Candidates: 12 crystals that contain magnesium. The minimum direct gap of each is calculated in turn with PBEsol+D3(BJ) in Quantum ESPRESSO until one reaches 1.59 eV within 0.09 eV. The geometries used here come from an earlier relaxation with PBEsol.

For guidance, the already known mean atomic mass of the candidates is tabulated below.

```
candidate	structure	mean atomic mass (u)
Mg2TeSe	R3m	64
Mg3ZnO4	C2/m	25
MgCdTe2	P3m1	98
Mg5Cd3S8	P222	45
MgGa2O4	spinel	33
Mg3ZnSe4	C2/m	57
Mg3ZnS4	C2/m	33
Mg3Te2Se	Imm2	68
MgCdSn2O6	R3	47
MgCdTeSe	P3m1	86
Mg6TeSeS4	P3m1	40
MgZn2O3	I4/mmm	34
```

Within crystals that contain magnesium, earlier results link a higher mean atomic mass to a smaller minimum direct gap in most cases. The selection relies on this.

The search starts with MgZn2O3, which gives 2.69 eV. Since the value exceeds the target, Mg2TeSe is chosen next for its higher mean atomic mass of 64 u. Result: 1.65 eV. This crystal satisfies the requirement, so no further candidates are checked. Total: two runs.